A search was made among 10 crystals of space group P3m1 for an effective electron mass of 0.13 mₑ, within 0.01 mₑ, with each candidate calculated in turn using PBE in VASP.

The following table records the minimum direct gap of the candidates, taken from calculations made earlier.

| candidate | minimum direct gap (eV) |
|---|---|
| Cd4Te3Se | 0.32 |
| Be2CdHgTe4 | 0.74 |
| AlGa2As2P | 0.77 |
| Na2LiBr2Cl | 4.29 |
| Al2Ga3BN6 | 2.65 |
| Zn8Te3Se4S | 0.32 |
| Al5GaIn2N8 | 0.92 |
| ScAlIn2N4 | 0.91 |
| MgCdSe2 | 1.30 |
| Al3InP4 | 1.65 |

In earlier results for crystals of space group P3m1, crystals whose minimum direct gap was larger mostly also had a larger effective electron mass. Candidates were chosen with this in mind.

Be2CdHgTe4 was calculated first, and its effective electron mass was found to be 0.09 mₑ. Being too low, the result led to the choice of MgCdSe2, a crystal with a larger minimum direct gap of 1.30 eV, which yielded 0.13 mₑ. This result identified the crystal that had been sought, after two runs.